**Locating a target effective hole mass among crystals that contain tin**

Suppose we need a crystal with an effective hole mass of 0.97 mₑ, within 0.03 mₑ, from a set of 14 crystals that contain tin. Calculations with SCAN in VASP are done for one candidate after another. The geometries used here come from an earlier relaxation with rev-vdW-DF2. We begin from the minimum direct gap of each candidate, known from earlier calculations and shown in the table below.

```
candidate   structure  minimum direct gap (eV)
GeSnO2         Cmc2_1                     2.42
GeSnS2         Pmc2_1                     1.37
GeSnO2         P2_1/m                     2.13
Ge3SnTeSe3         Pm                     0.59
CdSnO2         P4/nmm                     1.44
SnPbTeS        Pmn2_1                     0.72
SnPbBr4          P2/m                     2.42
CdSn3O4          P4mm                     1.41
MgSn3O4          P4mm                     2.06
Sn3Se2S4         P3m1                     1.41
SnPbNF           Amm2                     1.33
GeSnSe2        P2_1/m                     0.95
ZnGeSn2O4          Cm                     1.40
SnO            Pmn2_1                     2.31
```

In earlier results for crystals that contain tin, the minimum direct gap and the effective hole mass mostly rise together, those with a larger minimum direct gap having a larger effective hole mass. We follow this trend in choosing.

1. For SnO, the first candidate, the result is 0.85 mₑ.
2. Being below the target, this points to a larger minimum direct gap, so we try GeSnO2 (Cmc2_1) at 2.42 eV. It yields 0.96 mₑ.

That settles the search: this crystal is the one that was looked for.